Here the question is at which pressure the lattice parameter a of FeSi (P2_13) comes to 4.3581 Å (within 0.0040 Å). Calculations with r2SCAN in GPAW provide the answer. Runs are available at 0, 4, 8, 12 and 16 GPa and at no other settings.

Our first calculation was done at 16 GPa. It yields 4.3379 Å. The value so far is too low. Since pressure usually shortens the lattice parameters, the next run moved to 8 GPa, which gave 4.3776 Å. Following a straight line through the two most recent runs, we expect the target around 11.9 GPa. At 12 GPa, the nearest available setting, we obtain 4.3571 Å. The result falls within the tolerance, so this setting is the one we keep.